### Strain along [001] under uniaxial stress as a control parameter for the mean nearest-neighbour distance of RuB2 (Pmmn)

Calculations with r2SCAN in the unnamed code are used to locate the strain along [001] under uniaxial stress at which RuB2 (Pmmn) has a mean nearest-neighbour distance of 1.938 Å, within 0.001 Å. Calculations are available only at -1, 0, +1 and +2 %.

At 0 %, the starting point, the value is 1.934 Å. The result lies below the target. To find out which way to move, a second run is made at −1 %, giving 1.938 Å. This satisfies the tolerance around the target 1.938 Å, and the search concludes after two runs.